# Going through crystals of space group P6_3/mmc to hit a chosen elastic constant C11

Here we have 12 crystals of space group P6_3/mmc, and we want the one whose elastic constant C11 is 308.4 GPa, within 10.0 GPa. We'll compute elastic constant C11 candidate by candidate with PET-OMat-S in UPET 0.3.1.

Earlier calculations give us the volume per atom for each candidate, listed here:

```
candidate  volume per atom (Å³)
Ti2AlSn                    18.7
Cr4AlN3                    10.0
LiYTa                      20.9
VCrN2                       8.4
NiPtSi                     12.8
NiPtGe                     14.1
Li9Si4                     14.9
La2Ir2I                    29.5
ScGa3C3                    12.3
SrIrAs                     23.9
ScCr2                      14.9
BaNiS3                     22.0
```

Earlier results for crystals of space group P6_3/mmc show that those with a larger volume per atom mostly have a lower elastic constant C11. We can use that to guide the choice. The first candidate is VCrN2, which gives 563.4 GPa. Too high. Next is Ti2AlSn, whose volume per atom is larger at 18.7 Å³, and it gives 82.3 GPa. From a straight line through the last two results, the target sits at about 13.9 Å³ in volume per atom. Nearest of the remaining candidates is NiPtGe (14.1 Å³), which gives 167.8 GPa. Since the result is below the target, we pick ScGa3C3 with its smaller volume per atom of 12.3 Å³. That gives 347.8 GPa. The linear estimate from the last two results says volume per atom should be about 12.7 Å³. We take NiPtSi, with 12.8 Å³, the closest left, and get 302.4 GPa. This one meets the target of 308.4 GPa within the tolerance, which makes it the crystal we were after.